This page tracks a search for the biaxial strain in the (001) plane that brings the mean nearest-neighbour distance of TiTaAl4Co6 (Pmm2) to 2.516 Å within 0.001 Å, with each run done in the unnamed plane-wave code at the PBE level. The calculations can only be carried out at -1.5, -1, -0.5 and 0 %, so the answer has to come from among these settings.

At −1.5 %, the first calculation yields 2.508 Å.

Our current value is too low. Physics points the way here: stretching a crystal usually moves its atoms apart. Following that, we moved to −1 % and obtained 2.512 Å.

A straight line through the last two runs reaches the target at about −0.50 %. The nearest available setting is −0.5 %, and it gives 2.517 Å.

With that, the result sits within the tolerance of the target, and the search closes after three runs.